The aim of this part of the work was to locate the share of Ta replaced by Zr for which the lattice parameter c of TaSi3C4 (P3m1) equals 10.605 Å within a tolerance of 0.001 Å. The calculations were carried out with PBEsol in GPAW. Since runs are possible only at 0, 33.3, 66.7 and 100 %, the answer is restricted to these values.

The first calculation, at 66.7 %, gives 10.608 Å. With the value above the target and only one run available, we probed the dependence with a calculation at 100 %, which gives 10.640 Å. The previous step took the value further from the target, and the next calculation was therefore made at 33.3 %, on the other side. It yields 10.605 Å. The result is thus within the tolerance, and the search concluded after three runs in total.

All calculations referred to in the preceding paragraphs are gathered in the table below, listed chronologically.

```
share replaced (%)   c (Å)
66.7                10.608
100                 10.640
33.3                10.605
```